## Search for a given minimum direct gap among crystals that contain indium

The question addressed here is which of 13 crystals that contain indium has a minimum direct gap of 3.134 eV, within 0.090 eV. The minimum direct gap is calculated for one candidate at a time with HSE06@PBE in GPAW. Structural relaxation preceded these calculations and was performed with PBEsol. The following table lists the candidates together with their mean atomic mass, which is already known.

\begin{tabular}{lrr}
\hline
candidate & structure & mean atomic mass (u) \\
\hline
AlGaInAs3 & Cm & 72.72 \\
GaIn5P6 & P-4m2 & 69.14 \\
Al2InAs3 & C222 & 65.59 \\
InAlN2 & R-3m & 42.45 \\
GaInN2 & Pmn2\_1 & 53.14 \\
GaInN2 & I-42d & 53.14 \\
LiInS2 & R3m & 46.47 \\
NbInO4 & P-4m2 & 45.29 \\
MgInS2I & P2/m & 66.03 \\
KInS2 & I-42d & 54.51 \\
MgZnIn4O8 & F-43m & 48.35 \\
MgGaInO4 & Imma & 38.98 \\
YIn2BiO6 & P-3m1 & 62.35 \\
\hline
\end{tabular}

In crystals that contain indium, a higher mean atomic mass has usually been associated with a smaller minimum direct gap. This observation, limited to crystals that contain indium, guides the order in which candidates are examined. The search begins with GaIn5P6, for which the calculation gives 1.455 eV. As the result is too low, GaInN2 (Pmn2_1) is chosen next, its mean atomic mass of 53.14 u being lower. It produces 1.490 eV. This result is too low, so a crystal with a lower mean atomic mass is taken next: MgGaInO4, whose mean atomic mass is 38.98 u. It gives 3.781 eV. According to a straight line through the two most recent results, the target corresponds to a mean atomic mass of about 42.98 u. The candidate closest to this value is InAlN2, with 42.45 u, and it produces 3.519 eV. A linear estimate from the last two results puts the target near a mean atomic mass of 47.55 u. Of the candidates still available, MgZnIn4O8, at 48.35 u, is closest, and its calculation yields 3.195 eV. With this value the search is complete, as this crystal meets the requirement.